Finding the thickness of a film with (001) faces that gives Ir (fcc) a chosen mean nearest-neighbour distance

The aim is to find the thickness of a film with (001) faces at which Ir (fcc) has a mean nearest-neighbour distance of 2.6549 Å, to within 0.0010 Å. Each trial setting is calculated with PET-MAD-S 1.6 using UPET. Runs are available at 5.8, 7.7, 9.7 and 11.6 Å and at no other settings.

A first calculation at 9.7 Å returns 2.6614 Å.
This is too high. With a single run we cannot tell which direction to move, so a second run is made at 11.6 Å. It gives 2.6729 Å.
The direction was wrong. A run at 5.8 Å, on the other side, yields 2.6518 Å.
Between 5.8 Å and 9.7 Å the result crosses the target, so the next run is at 7.7 Å. It gives 2.6543 Å.
With this result inside the tolerance, we stop after four runs.